For Fe7NiPt8 (Cmmm), we seek the pressure that brings the density to 16.032 g/cm³, allowing a deviation of 0.040 g/cm³. The values come from UPET calculations with PET-OMat-S. Calculations are available at 0, 4, 8 and 16 GPa and at no other settings.

The first run, at 4 GPa, gives 16.173 g/cm³. So far the result is too high. It is known that pressure raises the density, and this points the search toward 0 GPa. The value there is 16.012 g/cm³.

This lies within the tolerance of the target, and the search ends after two runs. Exactly 16.032 g/cm³ would, by interpolation, correspond to roughly 0.50 GPa.